# Selecting from sulfur-doped crystals by change in volume per atom

Which of 13 sulfur-doped crystals has a change in volume per atom of 5.3 %, within 0.3 %? To answer this, we calculate the change in volume per atom with PET-OMat-S in UPET 0.3.1, one candidate at a time. Each candidate's distance to the site's neighbours has been calculated before, and the values are summarised below.

```
candidate   crystal structure                                                             defect  mean distance to neighbours (Å)
Zn2TeSe                 P-4m2                                          S-doped, cell of 32 atoms                           2.4022
Si3Ge3N8                   Cc                                          S-doped, cell of 28 atoms                           2.1916
Hf3Si3N8                   R3                                          S-doped, cell of 28 atoms                           2.2606
Zn2PBr                    R3m  S-doped, +1% biaxial strain in the (0001) plane, cell of 28 atoms                           2.3798
BC2N                     Pmm2                                          S-doped, cell of 32 atoms                           1.8493
YScInN3                 P-3m1                                          S-doped, cell of 36 atoms                           2.5751
Si2Ge3SnN8                 Pm                                          S-doped, cell of 28 atoms                           2.2844
Na2Ga2Se3                C2/m                                          S-doped, cell of 28 atoms                           2.3721
Mg2SiSnN4                 I-4                                          S-doped, cell of 32 atoms                           2.2018
Si                       Cmcm                                          S-doped, cell of 60 atoms                           2.4403
GaIn3BiAs3               Amm2                                          S-doped, cell of 32 atoms                           2.7330
GaSb              zinc blende                                          S-doped, cell of 32 atoms                           2.5688
Ga2BP3                     Cc                                          S-doped, cell of 36 atoms                           2.0279
```

Among sulfur-doped crystals, earlier results show a general pattern: where the distance to the site's neighbours is larger, the change in volume per atom is mostly smaller. This helps guide the search.

For the first candidate, S-doped Si, the change in volume per atom is -0.1 %. Below the target: a smaller distance to the site's neighbours is needed, and S-doped Ga2BP3, at 2.0279 Å, gives 0.1 %. That is too low, so the next candidate should have a smaller distance to the site's neighbours: S-doped BC2N, at 1.8493 Å. It gives 5.1 %. With this result the search ends: this crystal is the one that was looked for.